Calculations with Stillinger-Weber in LAMMPS are used to locate the share of Zn replaced by Cd at which the lattice parameter c of Zn5TeS4 (I-4m2) equals 27.587 Å to within 0.100 Å. Runs are available only at 0, 40, 60, 80 and 100 %.

A first calculation at 40 % yields 28.528 Å. Since the result lies above the target and the direction of change is not yet known, a second run follows at 0 %: 27.614 Å. The search is complete after two runs, since this value is within the tolerance.